Which of the crystals of three elements has the wanted maximum zone-centre phonon frequency without LO shift

I wanted one of 15 crystals of three elements with a maximum zone-centre phonon frequency without LO shift of 439.22 cm⁻¹, within 30.00 cm⁻¹. The candidates were calculated one by one with PBEsol in GPAW.

The table lists the mean atomic mass of each candidate, which was known beforehand:

| candidate | mean atomic mass (u) |
|---|---|
| Ga2CS (P3m1) | 46 |
| ZrTiO4 (Cmmm) | 34 |
| TaVC2 (P4/mmm) | 64 |
| InPO4 (I4_1/amd) | 35 |
| Al2CoAg (P4/mmm) | 55 |
| TaAlGa2 (I-4m2) | 87 |
| Cs3CuGe4 (Pmmn) | 94 |
| BeGaPt2 (Heusler) | 117 |
| TaAlRu2 (P4/mmm) | 103 |
| SnPbTe2 (R-3m) | 145 |
| Ru4Si3Ge (R3) | 70 |
| InTlSe2 (I4/mcm) | 119 |
| HfWO5 (Pmma) | 63 |
| Li2CdGe (Heusler) | 50 |
| SnSiO3 (cubic perovskite) | 39 |

What helps here is that, in earlier results for crystals of three elements, a higher mean atomic mass has mostly come with a lower maximum zone-centre phonon frequency without LO shift. So the mean atomic mass can guide which one to check.

1. Starting with HfWO5, the calculated maximum zone-centre phonon frequency without LO shift is 962.27 cm⁻¹.
2. That's above the target. Next is InTlSe2, whose mean atomic mass is higher at 119 u, and it gives 229.30 cm⁻¹.
3. A straight line through the last two results puts the target at a mean atomic mass of about 103 u. Of the candidates left, TaAlRu2 is closest (103 u), and it gives 364.74 cm⁻¹.
4. The linear estimate from the last two results is a mean atomic mass of about 94 u. Cs3CuGe4 comes closest among those left, with 94 u, and gives 270.87 cm⁻¹.
5. Cs3CuGe4 went in the opposite direction to what the mean atomic mass suggested, so the mean atomic mass is only a rough guide. Since the result is below the target, I picked a crystal with a lower mean atomic mass, Ru4Si3Ge with 70 u, and got 437.38 cm⁻¹.

Ru4Si3Ge meets the target with 437.38 cm⁻¹, against 439.22 cm⁻¹, after five runs.